At which strain along [001] under uniaxial stress does the c-axis product of resistivity and mean free path of AlCo (CsCl type) come to 17.314 ×10⁻¹⁶ Ω m², within a tolerance of 0.300 ×10⁻¹⁶ Ω m²? Calculations with PBEsol, carried out in Quantum ESPRESSO, are used to answer this. Runs were possible at -2, -1, +1 and +2 % only, and the discussion below is confined to these settings.

The search begins at +1 %, where the result is 14.737 ×10⁻¹⁶ Ω m².

As the value falls short of the target and the direction of change is not yet known, a second run is carried out at -2 %. It gives 18.435 ×10⁻¹⁶ Ω m².

From the last two runs, a linear estimate gives about -1.1 %. Of the available settings, -1 % lies closest, and it yields 17.388 ×10⁻¹⁶ Ω m².

This lies within the tolerance, and the search therefore ends after three runs.